At which biaxial strain in the (001) plane does the density of RbRu4O8 (I4/m) reach 6.355 g/cm³, within 0.020 g/cm³? Calculations with PBEsol in VASP answer this. The available settings are limited to 0, +1.2, +2.4 and +3.6 %.

A first calculation at 0 % yields 6.701 g/cm³.
It is known that stretching a crystal usually lowers its density. The value so far being too high, +2.4 % was chosen next and gave 6.464 g/cm³.
By a straight line through the two latest values, the target lies at about +3.5 %. At +3.6 %, the nearest setting, the result is 6.357 g/cm³.
This meets the target of 6.355 g/cm³ within the tolerance, and the search stops after three runs.